The effective hole mass is to be 0.332 mₑ, within 0.040 mₑ, for one of 9 crystals of space group R3m. Candidates are calculated singly with r2SCAN, using VASP 6.6.1. Earlier calculations give the minimum direct gap of each candidate, listed below.

| candidate | minimum direct gap (eV) |
|---|---|
| GaInN2 | 0.521 |
| AlGaB2N4 | 4.070 |
| Al7Sb3P4 | 0.808 |
| ZnCdTe2 | 1.216 |
| RbYBr2Cl2 | 4.610 |
| Sc2CdO4 | 2.680 |
| Cs2TiI3Br3 | 1.242 |
| Y2Sc2InN5 | 1.688 |
| Ge4SnTe2S3 | 0.706 |

Earlier results suggest that, for crystals of space group R3m, a larger minimum direct gap usually comes with a larger effective hole mass, so we choose accordingly.

Starting with Cs2TiI3Br3, the calculated effective hole mass is 0.791 mₑ. Too high. We therefore take GaInN2, whose minimum direct gap is smaller (0.521 eV), and obtain 0.189 mₑ. From the last two results, a straight line places the target at about 0.692 eV in minimum direct gap. We take Ge4SnTe2S3 (0.706 eV) and obtain 0.368 mₑ. That matches the target within the tolerance, and the search is complete after three runs.